Calculations with PBE in CP2K are used to identify which of 9 films that contain silicon has an ionisation energy of 7.215 eV, within 0.100 eV. The candidates are treated one at a time. All values refer to crystal structures that had been relaxed with PBEsol in an earlier step.

The band gap of each candidate is known from earlier calculations and is listed below.

```json
[
  {"candidate": "HfSiC2(11-20)", "crystal structure": "R3m", "film": "9.8 Å", "band gap (eV)": 0.82},
  {"candidate": "Sc2Si2O7(110)", "crystal structure": "C2/m", "film": "15.2 Å", "band gap (eV)": 4.06},
  {"candidate": "Ti2SiO3(11-20)", "crystal structure": "–", "film": "8 Å, Si at the surface", "band gap (eV)": 0.37},
  {"candidate": "SiGeSn(100)", "crystal structure": "Ima2", "film": "8.2 Å, H-capped", "band gap (eV)": 0.96},
  {"candidate": "ZnSiN2(11-20)", "crystal structure": "R3m", "film": "9.2 Å", "band gap (eV)": 1.27},
  {"candidate": "SiGeN2O(100)", "crystal structure": "P2_1", "film": "14.4 Å", "band gap (eV)": 3.06},
  {"candidate": "Si3Ge2C(100)", "crystal structure": "Imm2", "film": "3.6 Å", "band gap (eV)": 0.81},
  {"candidate": "SiSn(11-20)", "crystal structure": "P3m1", "film": "8.5 Å, H-capped", "band gap (eV)": 1.35},
  {"candidate": "Si4Br(111)", "crystal structure": "–", "film": "13 Å, H-capped, Br at the surface", "band gap (eV)": 0.91}
]
```

For films that contain silicon, earlier results indicate that the ionisation energy is mostly higher where the band gap is larger. The choice of the next candidate follows this. The first candidate is SiSn(11-20), whose ionisation energy comes out as 4.668 eV. The result lies below the target. Moving to a larger band gap, the next candidate is Sc2Si2O7(110), at 4.06 eV, and it gives 7.324 eV. This is too high, so a crystal with a smaller band gap is taken next: SiGeN2O(100), whose band gap is 3.06 eV. It gives 6.945 eV. After three runs, no crystal satisfying the criterion has been found. The results obtained and the rule that directed the search indicate a band gap in the range from 3.06 eV to 4.06 eV for the wanted crystal. No candidate that has not yet been tried lies in this range. The nearest value recorded is 7.324 eV, for Sc2Si2O7(110).